This search runs through 12 crystals that contain nickel one at a time, calculating the maximum zone-centre phonon frequency without LO shift with r2SCAN in the unnamed code, until one gives 262.3 cm⁻¹ within 8.0 cm⁻¹. The candidates and their known mean atomic masses:

\begin{tabular}{lrr}
\hline
candidate & structure & mean atomic mass (u) \\
\hline
TiNi2Pt & Heusler & 90 \\
Al3CoNiRu & P4mm & 50 \\
CrNi4 & I4/m & 57 \\
Al2NiCu & P4/mmm & 44 \\
ZnNi & CsCl type & 62 \\
NiPtSi2 & Pmc2\_1 & 77 \\
NiPt & P4/mmm & 127 \\
Hf2Ni & antifluorite & 139 \\
NiMo3 & Cu3Au type & 87 \\
TaAlNiCu & P4mm & 83 \\
YNi2Ge2 & I4/mmm & 70 \\
Al4CoNi3 & P4/mmm & 43 \\
\hline
\end{tabular}

Previous results on crystals that contain nickel indicate that the maximum zone-centre phonon frequency without LO shift is mostly lower when the mean atomic mass is higher. This trend directs the search.

The search starts with Al4CoNi3, which gives 397.4 cm⁻¹. The result exceeds the target. Next comes TiNi2Pt, whose mean atomic mass is higher at 90 u. Result: 202.5 cm⁻¹. By a linear estimate, the target corresponds to a mean atomic mass of about 76 u. Among the remaining crystals, NiPtSi2 at 77 u is closest. It gives 409.9 cm⁻¹. The last two results define a straight line that reaches the target at a mean atomic mass of about 86 u. The next candidate, NiMo3 (87 u), gives 267.3 cm⁻¹. The search ends with this crystal.